The aim is to find the biaxial strain in the (001) plane that brings the in-plane stress of Ba2IrO4 (I4/mmm) to −3.5 GPa, to within 0.6 GPa. Each run is a calculation with PBEsol in VASP. Calculations are available only at -2, -1, +1 and +2 %.

Starting at +2 %, the result is 5.4 GPa.
So far the value is too high. It is known that more stretching needs more tensile stress, and this points to −1 % as the next setting. The calculation there gives −3.3 GPa.
Since the value is now within the tolerance, no further runs are needed. The search took two runs in all.